A target ionisation energy among films that contain scandium

Here the question is which of 11 films that contain scandium has an ionisation energy of 3.5 eV, within 0.1 eV. To answer it, I calculate the ionisation energy with PBEsol in SIESTA 5.4.2, one crystal at a time.

For each candidate, the band gap is known from earlier calculations and is given here.

| candidate | crystal structure | film | band gap (eV) |
|---|---|---|---|
| Sc3AlInN5(010) | Cm | 8.9 Å | 1.479 |
| ScGaN2(11-20) | P3m1 | 8.4 Å | 1.919 |
| ScAlN2(110) | P4/mmm | 6.4 Å | 1.306 |
| Ba3Sc2O6(101) | I4/mmm | 8.1 Å | 2.832 |
| Sc2GaN3(110) | I4/mmm | 6.6 Å | 1.239 |
| Sc3AlN4(010) | C2/m | 6.2 Å | 0.937 |
| ScIn3N4(10-10) | – | 12 Å, Sc at the surface | 0.850 |
| Sc4InN5(110) | I4/mmm | 9.0 Å | 0.794 |
| ScN(110) | rock salt | 9.6 Å | 0.315 |
| ScPdSb(110) | half-Heusler | 4.4 Å | 0.585 |
| Sc2O3(10-11) | R-3c | 4.4 Å | 2.986 |

I choose the next candidate using a trend from earlier results: in films that contain scandium, a larger band gap mostly comes with a higher ionisation energy.

1. For Sc3AlN4(010), the first crystal I calculate, the result is 3.3 eV.
2. To bring the value up, I go to a crystal with a larger band gap: ScAlN2(110) (1.306 eV). It gives 3.5 eV.

This candidate is the one I wanted, found after two runs.